BeCu2GeTe4 (I-4): finding the share of Te replaced by Se that gives the wanted volume per atom

This report tracks a search: we vary the share of Te replaced by Se for BeCu2GeTe4 (I-4) until its volume per atom reaches 25.792 Å³ within 0.300 Å³, calculating with r2SCAN in the unnamed plane-wave code. At present the workflow accepts just the settings 0, 25, 50, 75 and 100 %.

Our first run uses 50 % and returns 22.890 Å³.

Too low so far. To learn which way to go, we add a run at 0 %, which gives 25.613 Å³. The result matches 25.792 Å³ within the tolerance, and the search stops after two runs.